### The volume per atom of crystals of space group P3m1: picking a crystal that meets a target

We are looking for a volume per atom of 24.70 Å³, within 0.70 Å³, among 12 crystals of space group P3m1. The volume per atom is calculated for one crystal at a time, with r2SCAN in the unnamed code.

To guide the choice, we use the mean atomic mass, which is known for all candidates:

```
candidate   mean atomic mass (u)
ZnHgTeSe                   118.1
AlCuAg2                     76.6
YScInN3                     48.5
Ga2PN                       46.1
Zn6Te3Se2S                  80.4
TiCoN2                      33.7
HfMoPC                      79.4
Al3Ga2BN6                   26.3
Ti2AlAg                     57.6
ZrCdSeC                     73.7
Zn2GeO3                     41.9
LaBiTe2F2                  106.8
```

Among crystals of space group P3m1, a higher mean atomic mass has mostly gone with a larger volume per atom in earlier results, which tells us where to look.

1. The first candidate is ZnHgTeSe. Its volume per atom comes out as 28.91 Å³.
2. That's above the target. Next is LaBiTe2F2, whose mean atomic mass is lower at 106.8 u, and it gives 27.55 Å³.
3. From the last two results, a straight line points to a mean atomic mass of about 83.1 u. Among those left, Zn6Te3Se2S is closest with 80.4 u. The calculation gives 25.09 Å³.

This crystal fits the target, and the search is done.